Target: defect formation energy of 1.29 eV, tolerance 0.04 eV, among 14 tellurium vacancies. Defect formation energy is computed per candidate, using PBE+D3(BJ) in the unnamed plane-wave code.

For each candidate, maximum shift of a host atom is already known from earlier calculations:

```
candidate,crystal structure,defect,max. shift of a host atom (Å)
W2Mo2Te7Se,Pm,"Te vacancy (site 6 of 7), cell of 23 atoms",0.1
BiSb3Te5Se,Cm,"Te vacancy (site 3 of 5), cell of 29 atoms",0.2
VMoTe2S2,P3m1,"Te vacancy (next to 3 Mo), cell of 23 atoms",0.1
In2TeSe,Cm,"Te vacancy (site 2 of 4), cell of 31 atoms",0.9
Sb4Te3S3,P1,"Te vacancy (site 3 of 3), cell of 39 atoms",0.5
In4TeSeS2,P3m1,"Te vacancy, cell of 31 atoms",0.4
Sb2Te2S,R3m,"Te vacancy (3-fold site), cell of 34 atoms",0.2
WMoTe2S2,P-6m2,"Te vacancy, cell of 23 atoms",0.1
Ga3InTe2Se2,P3m1,"Te vacancy (site 1 of 2), cell of 31 atoms",0.2
BiSb3Te3S3,R3m,"Te vacancy (next to 3 Sb), cell of 29 atoms",0.4
Bi2Te3,R-3m,"Te vacancy (3-fold site), cell of 34 atoms",0.2
PtSnTe4,P2/m,"Te vacancy (next to 2 Pt and 1 Sn), cell of 23 atoms",0.6
InSb3Te6,R3m,"Te vacancy (site 5 of 6), cell of 29 atoms",0.1
BiSb5Te9,Cm,"Te vacancy (site 6 of 9), cell of 29 atoms",0.6
```

Guide for the selection: in earlier results for tellurium vacancies, maximum shifts of a host atom and defect formation energies mostly move in opposite directions.

Run 1, the Te vacancy in Sb2Te2S: 1.57 eV. Result too high. Next candidate the Te vacancy in In4TeSeS2, maximum shift of a host atom 0.4 Å, larger than before. Result 1.30 eV. The result is close enough to 1.29 eV, so this crystal is the one. Search finished.